# Minimum direct gap of Si3Ge (R3m) as a function of pressure

The minimum direct gap of Si3Ge (R3m) was to be brought to 1.316 eV, within 0.007 eV, by choice of the pressure. The runs used LDA in CP2K. No runs were possible between or beyond the listed settings, which were 0, 1, 2, 3 and 4 GPa.

The search began at 0 GPa, which gave 1.242 eV.

With the first run already at the end of the available settings and its result too low, only one side was left to search. The run at 2 GPa followed and gave 1.319 eV.

With this the target was reached within the tolerance. The search took two runs in total.